For B2SbAs (R3m), the biaxial strain in the (11-20) plane giving a c-axis lattice thermal conductivity at 300 K of 146 W/(m K), within 4 W/(m K), was sought. The runs used PBEsol in VASP 6.6.1. Runs were available for 0, +1.5, +3 and +4.5 %, and only for these.

The first run, at 0 %, gave 192 W/(m K).

The first run used a setting at one end of the range and gave a value that was too high. The search therefore moved to the only side left and tried +3 %, which gave 146 W/(m K).

With this the target of 146 W/(m K) was met within the tolerance, and the search stopped.